**Picking from crystals of space group I-4m2 that contain selenium by density**

Which of these 10 crystals of space group I-4m2 that contain selenium reaches a density of 7.443 g/cm³ within 0.100 g/cm³? Running them in turn with PET-OMat-S in UPET 0.3.1. Mean atomic mass is already known for every candidate. Listed below.

| candidate | mean atomic mass (u) |
|---|---|
| In2SnSe4 | 94.9 |
| Hg5Se3S2 | 130.4 |
| GaGeBiSe4 | 95.3 |
| MgZn2Se3 | 65.3 |
| GeSb2Se4 | 90.3 |
| ScInGeSe4 | 78.3 |
| Hg3Te2Se | 156.0 |
| Mg5TeSe4 | 56.5 |
| GaInGeSe4 | 81.9 |
| ZnCd2Te2Se | 104.1 |

For crystals of space group I-4m2 that contain selenium, a higher mean atomic mass mostly goes with a higher density. That is from earlier results. We use it to pick the next candidate.

Run 1 is GaInGeSe4. Its density comes out at 5.613 g/cm³. Under target, so higher mean atomic mass next. Candidate Hg5Se3S2, mean atomic mass 130.4 u. Result: 7.402 g/cm³. So this crystal meets the target of 7.443 g/cm³. Search finished after two runs.